### Matching a set elastic constant C12 within crystals of the Cu3Au type

One candidate at a time, calculations with PET-OMat-S in UPET 0.3.1 determine the elastic constant C12 until one of 12 crystals of the Cu3Au type gives 37.90 GPa within 5.00 GPa. Earlier calculations provide the mean nearest-neighbour distance of every candidate. The table shows these values.

\begin{tabular}{lr}
\hline
candidate & mean nearest-neighbour distance (Å) \\
\hline
Mg3Hg & 3.1157 \\
CuAg3 & 2.8504 \\
Pt3Pb & 2.9189 \\
NiW3 & 2.7607 \\
NiPt3 & 2.7384 \\
TaCd3 & 3.0425 \\
Pd3Ge & 2.7795 \\
AgSb3 & 3.3094 \\
FePt3 & 2.7624 \\
Co3Au & 2.6161 \\
FeCu3 & 2.5682 \\
CoPt3 & 2.7452 \\
\hline
\end{tabular}

In earlier results for crystals of the Cu3Au type, the elastic constant C12 is mostly lower when the mean nearest-neighbour distance is larger. The candidates are chosen with this in mind. The search starts with TaCd3, whose elastic constant C12 comes out at 80.27 GPa. Too high. A candidate with a larger mean nearest-neighbour distance follows, namely Mg3Hg at 3.1157 Å, and yields 37.95 GPa. With this match, the search concludes after two runs.